# Which crystal to pick among crystals that contain lanthanum for a target density of states near the Fermi level

Among 9 crystals that contain lanthanum, the task is to find one with a density of states near the Fermi level of 0.50 states/eV per atom, within 0.02 states/eV per atom. Candidates were run with PBE in VASP, one by one. The crystal structures were relaxed beforehand with PBEsol, a different method from the one used for the values here. We already know the mean atomic mass for all candidates, as shown below.

```
candidate           mean atomic mass (u)
NaLaTiNbO6 (F-43m)                 39.87
LaYGa2S6 (P4/mmm)                  55.96
La2VCuS6 (Fm-3m)                   58.47
La2CrNiO6 (R-3)                    48.45
LaPd2 (P6/mmm)                    117.25
CaLaPd4Ge4 (C2/m)                  89.52
LaNi2Ge2 (I4/mmm)                  80.31
La2TiMnO6 (Fm-3m)                  47.66
KLaTiNbO6 (F-43m)                  41.48
```

Among crystals that contain lanthanum, a higher mean atomic mass has mostly gone with a higher density of states near the Fermi level in earlier results, and the search uses this.

The first candidate is KLaTiNbO6, whose density of states near the Fermi level comes out at 0.22 states/eV per atom. The value falls short, which points to a crystal with a higher mean atomic mass. Next is LaNi2Ge2 (80.31 u), giving 0.78 states/eV per atom. The last two results, joined by a straight line, suggest a mean atomic mass of about 60.89 u. The nearest candidate still available is La2VCuS6 at 58.47 u. It gives 0.56 states/eV per atom. Drawing a straight line through the two most recent results gives a mean atomic mass of roughly 52.51 u. Among those left, LaYGa2S6 (55.96 u) is nearest, and its result is 0.22 states/eV per atom. After four runs, the search stops without a match. Going by the results so far and the rule that guided the search, the crystal we want should have a mean atomic mass between 55.96 u and 58.47 u, but none of the candidates not yet computed falls in that range. The closest result came from La2VCuS6, at 0.56 states/eV per atom.